### Matching a target maximum zone-centre phonon frequency without LO shift within crystals of space group Cm that contain oxygen

To find a maximum zone-centre phonon frequency without LO shift of 623.5 cm⁻¹ within 10.0 cm⁻¹ among 10 crystals of space group Cm that contain oxygen, candidates are calculated one at a time with SevenNet-l3i5 in SevenNet.

Earlier calculations give the following values of mean nearest-neighbour distance for the candidates.

```
candidate     mean nearest-neighbour distance (Å)
Ca2MgCd2HgO6                                 2.20
Y2SiGeO7                                     1.80
Sc2SiGeO7                                    1.76
Al3In2CuO8                                   1.90
La2SiGeO7                                    1.82
GdAlGa2O6                                    1.89
ZrHfGe2O8                                    1.88
Lu2TaPO8                                     1.87
ZnCdSn2O6                                    2.05
ZrTiPb2O6                                    2.03
```

Earlier results for crystals of space group Cm that contain oxygen show that those with a larger mean nearest-neighbour distance mostly have a lower maximum zone-centre phonon frequency without LO shift, which guides the choice.

For the first candidate, Al3In2CuO8, the maximum zone-centre phonon frequency without LO shift is 686.5 cm⁻¹.

Since the result is too high, we turn to a larger mean nearest-neighbour distance and take ZrTiPb2O6 (2.03 Å). It gives 679.5 cm⁻¹.

The value exceeds the target, so ZnCdSn2O6, with a larger mean nearest-neighbour distance of 2.05 Å, comes next and gives 622.2 cm⁻¹.

This crystal matches the target of 623.5 cm⁻¹ within tolerance and is the one sought, found after three runs.